# Adjusting biaxial strain in the (0001) plane to reach a target density for NiAs2O6 (P-31m)

This section describes a search for the biaxial strain in the (0001) plane at which the calculated density of NiAs2O6 (P-31m) equals 5.39 g/cm³ within 0.01 g/cm³. All runs used PBE as implemented in VASP. Runs are available at -1, 0, +1 and +2 % and at no other settings.

The first run, at 0 %, gives 5.54 g/cm³. Because stretching a crystal usually lowers its density, a result that is too high points towards +2 %. The calculation at that setting gives 5.39 g/cm³. With the target of 5.39 g/cm³ now matched within the tolerance, the search ends after two runs.